Screening of crystals of three elements for a specified mean nearest-neighbour distance

Which of 11 crystals of three elements comes to a mean nearest-neighbour distance of 2.15 Å, within 0.03 Å, was determined through successive PBEsol calculations in VASP, one candidate per run.

The table below gives the known mean atomic mass of every candidate.

```
candidate	mean atomic mass (u)
Ti2NiS4 (C2/m)	40.38
LiBiO3 (C2/m)	52.78
Zn2TeSe (P3m1)	84.33
PdRu3Si4 (Amm2)	65.25
Al7CuRu8 (I4/mmm)	66.31
HgSnBi2 (R3m)	184.31
Zr2InC (P6_3/mmc)	77.32
Cs3RbCl4 (Pm-3m)	78.25
LaScO3 (C2/c)	46.37
HfWO4 (Cmmm)	71.05
Al2CO (P-6m2)	20.49
```

For crystals of three elements, earlier calculations indicate that the mean nearest-neighbour distance is mostly larger where the mean atomic mass is higher. The search made use of this.

The initial candidate, Zn2TeSe, has a calculated mean nearest-neighbour distance of 2.49 Å. As the value is above the target, LaScO3 is chosen next for its lower mean atomic mass of 46.37 u, and it gives 2.13 Å. This crystal is therefore the one that was sought, and the search ended there.